Using SevenNet-l3i5 in SevenNet, we calculate the longitudinal speed of sound of 10 crystals that contain vanadium one at a time until one lies within 0.10 km/s of 6.56 km/s. Below, the candidates are listed with their known mean atomic mass.

| candidate | mean atomic mass (u) |
|---|---|
| ZrHfVN3 (Imm2) | 60 |
| TaVN2 (Imm2) | 65 |
| V3Si (Pm-3n) | 45 |
| HfVO4 (I4_1md) | 49 |
| NbVSi3C5 (P3m1) | 29 |
| VFeNi3Pd3 (P-4m2) | 75 |
| V6FePt (Pm-3) | 70 |
| VNi3N (Pm-3m) | 48 |
| BaNaVF6 (P312) | 36 |
| TiVSiC (R3m) | 35 |

Earlier results for crystals that contain vanadium show that those with a higher mean atomic mass mostly have a lower longitudinal speed of sound. This guides the choice of the next candidate.

The first candidate is VFeNi3Pd3. Its longitudinal speed of sound comes out as 4.98 km/s.

The value is too low. HfVO4, with a lower mean atomic mass of 49 u, comes next and gives 6.42 km/s.

Drawing a straight line through the last two results gives a mean atomic mass of about 46 u for the target. Next, then, is V3Si (45 u), with 6.58 km/s.

The result matches the target of 6.56 km/s, so this is the crystal sought. The search ends after three runs.